The task is to find, among 16 crystals of space group Amm2, a crystal with a minimum direct gap of 0.964 eV, within 0.200 eV. Each candidate is calculated in turn with r2SCAN in GPAW 26.7.0.

Earlier calculations give the volume per atom of each candidate, listed below.

\begin{tabular}{lr}
\hline
candidate & volume per atom (Å³) \\
\hline
Hf3TiO8 & 10.8 \\
KNbO3 & 13.0 \\
MgZn3Te4 & 29.7 \\
CsGeIBr2 & 39.0 \\
Si7Ge & 20.5 \\
SiGe & 21.5 \\
Ca2TaBiO6 & 21.1 \\
CaHf2PbO6 & 13.7 \\
Ba2TiSnO6 & 13.7 \\
CaTiO3 & 11.6 \\
CsSnIBr2 & 42.2 \\
CsPbIBr2 & 44.7 \\
Si6GeSn & 22.1 \\
CsNbO3 & 18.1 \\
VIn2PO8 & 12.8 \\
KYHf2O6 & 13.8 \\
\hline
\end{tabular}

Among crystals of space group Amm2, a larger volume per atom has mostly gone with a smaller minimum direct gap in earlier results, which helps us decide what to try.

First up is Ba2TiSnO6. Its minimum direct gap is 3.280 eV. With the result above the target, the next choice is MgZn3Te4, which has a larger volume per atom of 29.7 Å³. Its result is 1.819 eV. Linear estimate from the last two results: a volume per atom of about 39.1 Å³. The nearest remaining candidate is CsGeIBr2, with 39.0 Å³, and it gives 1.028 eV. This crystal is the one we were looking for, and the search stops here.